Among 14 crystals of two elements, the one with a minimum direct gap of 1.119 eV, within 0.200 eV, is sought. Candidates are calculated one after another with RPBE, using SIESTA 5.4.2. The crystal structures were relaxed beforehand with PBEsol, a different method from the one used for these values.

The following table gives the known mean atomic mass of every candidate.

```
candidate  structure  mean atomic mass (u)
Al2O3           R-3c                    20
TiO2            Pbcn                    27
Si3N4         P6_3/m                    20
Si3N4          I-43d                    20
Ga2O3           R-3c                    37
BN          wurtzite                    12
Al2O3           Pbcn                    20
Sn3N4          I-43d                    59
Y2O3           P-3m1                    45
GeTe             R3m                   100
In2O3           Pbcn                    56
SnO2            Pbcn                    50
ZnS             P3m1                    49
Ga2O3           Pbcn                    37
```

Among crystals of two elements, earlier calculations indicate that those with a higher mean atomic mass generally have a smaller minimum direct gap, and the selection was made on this basis.

The first calculation, for Ga2O3 (R-3c), yields a minimum direct gap of 3.103 eV.

This result is too high, so a crystal with a higher mean atomic mass is taken next: In2O3, with 56 u. It gives 1.103 eV.

As the result lies within the tolerance, the search ended with this crystal.